How we set the density of MgSe (zinc blende) by changing the share of Mg replaced by Be

The question was at which share of Mg replaced by Be the density of MgSe (zinc blende) would reach 4.002 g/cm³, within 0.050 g/cm³, and we answered it with SOGGA calculations in VASP. Only the settings 0, 25, 50, 75 and 100 % are admissible for the calculations.

At 0 %, the starting point, the calculation gave 3.298 g/cm³. That first run, at the outermost setting, gave a value that was too low. Nothing lay past it, so we went the other way to 50 %, and the result was 3.771 g/cm³. Joining the last two results with a straight line pointed to about 74 % for the target. The run at 75 %, the nearest available setting, gave 4.022 g/cm³. That was within the tolerance, so we stopped there.